**A search among crystals of four elements for a chosen longitudinal speed of sound**

My question here is which of 10 crystals of four elements reaches a longitudinal speed of sound of 2.8 km/s, with a tolerance of 0.1 km/s. I answered it by calculating candidates one after another with PET-MAD-S 1.6 in UPET 0.3.1. To guide the search, I use the mean atomic mass, which is known for all candidates and given below.

```
candidate,mean atomic mass (u)
Ti3NbSi2Ge2 (Pm),54.74
InCu3Ag2Sn2 (Pm),94.83
ZrHf5C3N3 (Cm),88.48
Al2Ga2InP5 (R3m),46.31
Pb8Te4Se3S (I4/mmm),152.31
CdHgTeS (R3m),118.16
Ga3In2As3N2 (C2),69.16
MgCdHgS3 (P3m1),72.25
Ti4AlSbC2 (P-6m2),45.53
Cs2PtH3F3 (Fmm2),57.88
```

To choose among the candidates, I rely on a trend seen in earlier results for crystals of four elements: where the mean atomic mass is higher, the longitudinal speed of sound is mostly lower.

A first calculation, for Ti3NbSi2Ge2, gives 6.1 km/s. This is too high, so I turned to a crystal with a higher mean atomic mass: CdHgTeS, whose mean atomic mass is 118.16 u. It gives 3.2 km/s. Too high. The next choice is therefore Pb8Te4Se3S, with a higher mean atomic mass of 152.31 u. Its result is 2.9 km/s. The search is over: this is the crystal that meets the target of 2.8 km/s.